A wanted maximum zone-centre phonon frequency without LO shift among crystals that contain niobium

The aim is to find, among 13 crystals that contain niobium, one with a maximum zone-centre phonon frequency without LO shift of 652 cm⁻¹, to within 20 cm⁻¹. Candidates are calculated one after another with PET-MAD-S 1.6, using UPET 0.3.1. The bulk modulus of each candidate is known from earlier calculations:

```
candidate	structure	bulk modulus (GPa)
ZrNbGe4	F222	120.4
Ti3Nb2V2N7	R3m	271.1
TaNbVN3	P-6	262.6
Nb2AlN3	C2/m	268.9
Nb4VC2N3	P-6m2	250.8
NbMo2	I4/mmm	167.0
Zr3Nb3C2N4	P4mm	213.8
Nb4Si2CN	P-3m1	209.0
ZrTiNb4Si12	P2	151.0
Hf3Nb3CN5	P2/m	232.2
Nb6AlSiC4	P-6m2	201.5
Zr4HfNbN6	Cm	216.1
NbPF	Cmmm	128.1
```

In previous results for crystals that contain niobium, the maximum zone-centre phonon frequency without LO shift is mostly higher when the bulk modulus is higher. That trend guides which candidate to try.

Candidate 1 is ZrTiNb4Si12. The calculation gives 382 cm⁻¹.

Since the value lies below the target, we take Hf3Nb3CN5, whose bulk modulus is higher at 232.2 GPa. Its result is 646 cm⁻¹.

Since this lies within the tolerance, the search ends with this crystal.